# Following the mean nearest-neighbour distance of SrHfAl2O6 (R32) as the pressure changes, up to the target value

For SrHfAl2O6 (R32), where does the mean nearest-neighbour distance hit 1.9544 Å, to within 0.0007 Å, as we vary the pressure? We find out with r2SCAN in the unnamed plane-wave code. Keep in mind, though, that runs are possible at 0, 1.5, 3 and 4.5 GPa and nowhere in between.

First we try 3 GPa. That gives 1.9460 Å.
The value so far is too low, and since pressure usually brings the atoms closer together, the next setting to try is 0 GPa, which gives 1.9548 Å.
That meets the target. At 0 GPa we have 1.9548 Å, and it took two runs to get there.
Interpolated between the runs, the setting for exactly 1.9544 Å would be about 0.14 GPa.